Calculations with PBEsol, run in VASP, are used to find the pressure at which Lu4PdGe8 (Pmm2) has a density of 9.78 g/cm³ to within 0.04 g/cm³. The available settings are limited to 0, 2.5, 5 and 10 GPa.

First run: 9.30 g/cm³ at 0 GPa. Because pressure raises the density, a value that is too low points towards 2.5 GPa. That setting yields 9.55 g/cm³. The straight line through the two most recent runs meets the target at about 4.8 GPa. At 5 GPa, the nearest setting, the result is 9.78 g/cm³. That is close enough to 9.78 g/cm³, and the search finishes here.

Table of runs, in order of execution:

```
pressure (GPa)  density (g/cm³)
0                          9.30
2.5                        9.55
5                          9.78
```